# Screening crystals of space group P4/mmm for a target volume per atom

This search looked for a crystal among 9 crystals of space group P4/mmm whose volume per atom was 13.40 Å³ to within 0.40 Å³. Each candidate was calculated separately with PET-OMat-S in UPET 0.3.1. Values of mean atomic mass, available in advance for all candidates, are listed here.

\begin{tabular}{lr}
\hline
candidate & mean atomic mass (u) \\
\hline
Ce3HfO8 & 61 \\
DyGa5Co & 81 \\
LiCdAu6 & 163 \\
AlCd7 & 102 \\
Rb2CdSnBr6 & 88 \\
MnFeW2 & 120 \\
Al7GaN8 & 23 \\
NaP & 27 \\
Co2Cu & 60 \\
\hline
\end{tabular}

Earlier results for crystals of space group P4/mmm showed that those with a higher mean atomic mass mostly had a larger volume per atom. This guided the choice of candidates. Starting with Al7GaN8, the result was 8.59 Å³. Being too low, the value called for a crystal with a higher mean atomic mass. Co2Cu, at 60 u, was chosen and gave 13.65 Å³. Its result lay close enough to the target of 13.40 Å³, so this was the crystal that was looked for.